**The search for a specified work function among films that contain germanium**

We look among 11 films that contain germanium for one with a work function of 4.9 eV, within 0.1 eV. The candidates are calculated one after the other with PBEsol, using GPAW.

The table below lists the mean nearest-neighbour distance of each candidate, taken from earlier calculations.

```
candidate         crystal structure                     film  mean nearest-neighbour distance (Å)
CoNiSi3Ge(11-20)                R3m                    5.7 Å                               2.3192
PtGe2(010)                     Pnnm                    9.3 Å                               2.4762
MnAl2FeGe2(100)                   –   8 Å, Fe at the surface                               2.4485
SiGe2Pb(11-20)                  R3m                    6.2 Å                               2.5288
Si2GeC(110)                   I-42d                    7.0 Å                               1.9876
TiNiGe(010)                    Pnma                    7.4 Å                               2.3807
Cd3Ge2(111)                       –  13 Å, Ge at the surface                               2.9650
BaGe2(110)                 I4_1/amd                    5.0 Å                               2.7534
CaSiGe(11-20)                   R3m                   11.7 Å                               2.6084
Cu2GeSe3(010)                  Imm2                    5.8 Å                               2.3338
Ge3C(11-20)                   P-6m2                    5.4 Å                               2.0857
```

Among films that contain germanium, a larger mean nearest-neighbour distance has mostly gone together with a smaller work function in earlier results, and this is used to choose among the candidates.

The first candidate is TiNiGe(010), whose work function comes out as 4.5 eV. Since the value falls short of the target, the next candidate should have a smaller mean nearest-neighbour distance. This is CoNiSi3Ge(11-20), at 2.3192 Å, which yields 4.9 eV. The result fits the target, so this is the crystal in question. In all, two runs were made.